In this section, the biaxial strain in the (100) plane was sought at which the density of MgPb7S8 (P2/m) reached 7.38 g/cm³ to within 0.01 g/cm³. The runs were made with PBEsol in GPAW. No settings other than -3, -2, -1 and 0 % could be used for the runs.

The search began at 0 %, where the value came out at 7.29 g/cm³. So far the result had been too low. It is known that stretching a crystal usually lowers its density. The search therefore moved to -1 %, and this gave 7.38 g/cm³. With this value inside the tolerance, the search was complete after two runs.